Choice of the biaxial strain in the (0001) plane for a given band gap of Mg3TeSe2 (P3m1)

This section finds the biaxial strain in the (0001) plane that gives Mg3TeSe2 (P3m1) a band gap of 1.523 eV. The tolerance is 0.007 eV. PBEsol calculations in GPAW 26.7.0 are used. Calculations can be done at -1.5, -0.75, 0, +0.75 and +1.5 % only.

We start at -0.75 %. The result is 1.566 eV. Too high. A second run at +0.75 % is needed to see the trend. It gives 1.638 eV. Drawing a straight line through the last two results gives about -1.65 %. At -1.5 %, the nearest setting, the result is 1.521 eV. This lies within the tolerance. The search stops here, after three runs.